Finding the pressure that gives MgZnAsF (P3m1) a chosen lattice parameter a

Here we look for the pressure at which the lattice parameter a of MgZnAsF (P3m1) equals 4.36 Å, within 0.01 Å, based on PBEsol calculations in VASP. Runs are available only at the following settings: 0, 2, 4 and 6 GPa.

Starting at 4 GPa, the calculation gives 4.41 Å. Going to 6 GPa is the natural next step, because the value is too high and pressure usually shortens the lattice parameters. The run at 6 GPa gives 4.36 Å. That is within the tolerance of the target, so the search ends after two runs in total.